# Locating a crystal with a chosen density among crystals of space group I4_1/amd

This protocol describes a search through 9 crystals of space group I4_1/amd for a density of 8.71 g/cm³, within 0.40 g/cm³. The candidates are calculated one by one with VASP at the revPBE level.

Before the search, the mean atomic mass of each candidate is available. The values are these:

```
candidate  mean atomic mass (u)
Li                         6.94
Ge                        72.63
Sn                       118.71
Au                       196.97
Pd                       106.42
Cu                        63.55
HfSiO4                    45.10
Pt                       195.08
Ni                        58.69
```

Among crystals of space group I4_1/amd, a higher mean atomic mass mostly goes with a higher density, as earlier results show. We use this to choose which candidate to calculate.

We begin with Pt. Result: 18.65 g/cm³. The result is above the target. We therefore choose a candidate with a lower mean atomic mass, namely Ge (72.63 u), and obtain 6.12 g/cm³. The last two results, on a straight line, point to a mean atomic mass of roughly 97.94 u. Among those left, Pd is closest (106.42 u). Result: 10.26 g/cm³. The search ran for three runs and did not find the wanted crystal. Both the rule that steered it and the results so far call for a mean atomic mass between 72.63 u and 106.42 u. The list of untried candidates contains no crystal with a mean atomic mass in that range. The closest result was that of Pd, 10.26 g/cm³.